The task is to pick from 11 crystals of three elements the one whose minimum direct gap is 2.96 eV, to within 0.08 eV. Each candidate in turn is calculated with HSEsol, using VASP. The geometries come from an earlier relaxation with PBEsol. The mean atomic mass of every candidate is known in advance. It is listed below.

```
candidate  structure  mean atomic mass (u)
BeHgS2         P-4m2                  68.4
NaInS2          R-3m                  50.5
Ga2CdTe4         I-4                 108.9
Al3InN4         P3m1                  31.5
SnPb3Te4         R3m                 156.3
Ca2SbI          R-3m                  82.2
PbZrO3          P4mm                  69.3
GaInO3           R-3                  46.5
Sc2InN3       I4/mmm                  41.1
Be4SeS3        P-43m                  26.4
LiSi2N3       Cmc2_1                  17.5
```

Earlier results for crystals of three elements link the two properties: a higher mean atomic mass usually means a smaller minimum direct gap. We use this to choose.

The first candidate is Ca2SbI. Its minimum direct gap comes out as 2.11 eV. This lies below the target. We move to a lower mean atomic mass and pick BeHgS2 (68.4 u). It gives 2.10 eV. BeHgS2 breaks the rule, since its result moved away from the target. The mean atomic mass alone does not decide. We continue. Since the value is too low, the next candidate has a lower mean atomic mass. That is GaInO3, with 46.5 u. Its result is 3.47 eV. A straight line through the last two results puts the target at a mean atomic mass of about 54.7 u. The closest remaining candidate is NaInS2, at 50.5 u. It gives 2.98 eV. NaInS2 meets the target with 2.98 eV, after four runs.